## Pressure needed for a given Fermi velocity of TaS2 (R-3m)

The question is at which pressure the Fermi velocity of TaS2 (R-3m) reaches 5.618 ×10⁵ m/s, within 0.020 ×10⁵ m/s. Calculations with vdW-DF-cx in SIESTA answer it. Runs are available only at 0, 2, 4 and 6 GPa.

The first run, at 0 GPa, gives 5.263 ×10⁵ m/s. The starting setting was the most extreme one available. Its value fell short of the target. Settings on the far side do not exist, so the search moved the other way. With 4 GPa, the value is 5.608 ×10⁵ m/s. The search finished after two runs. The last result is within the tolerance.